### Screening crystals of four elements for a set value of formation energy

This report tracks a search among 13 crystals of four elements for a formation energy of -1.294 eV/atom within 0.090 eV/atom, using PBEsol in VASP, one candidate per run. For guidance, the table gives the mean atomic mass of every candidate, already known.

| candidate | structure | mean atomic mass (u) |
|---|---|---|
| ZrTiCrN3 | P3m1 | 38.9 |
| Rb2Pt3Se2S2 | Fmm2 | 108.7 |
| YScGaAu | F-43m | 100.1 |
| YGaInAs3 | C2/m | 83.0 |
| ZnInBiTe | R3m | 129.2 |
| HfSiGe2O8 | Cmmm | 40.0 |
| Zr7HfC2N6 | Pm | 57.8 |
| Y2ScAl2N5 | R3m | 34.7 |
| Sc3Ga2InN6 | P3m1 | 39.4 |
| In4B2As3P3 | Cm | 66.5 |
| HfMoCN | Pm | 75.1 |
| HfNbPb2O6 | P4/mmm | 78.2 |
| Zr3HfCr2N6 | P-62m | 53.3 |

Among crystals of four elements, a higher mean atomic mass has mostly gone with a higher formation energy in earlier results, and the choice follows this. The first candidate is ZrTiCrN3, with a formation energy of -1.447 eV/atom. Since the value is too low, we pick HfSiGe2O8, whose mean atomic mass is higher at 40.0 u. The result is -2.420 eV/atom. The result for HfSiGe2O8 runs against the rule of thumb, showing that mean atomic mass is not the only factor. We continue. Since the value is too low, we pick YGaInAs3, whose mean atomic mass is higher at 83.0 u. The result is -0.405 eV/atom. Linear estimate from the last two results: mean atomic mass about 64.0 u. Nearest remaining: In4B2As3P3, with 66.5 u, giving -0.010 eV/atom. Contrary to the rule of thumb, In4B2As3P3 moved the result away from the target. Mean atomic mass alone does not decide it, and we go on. Since the value is too high, we pick Zr3HfCr2N6, whose mean atomic mass is lower at 53.3 u. The result is -1.294 eV/atom. The target of -1.294 eV/atom is met, and the search ends with this crystal.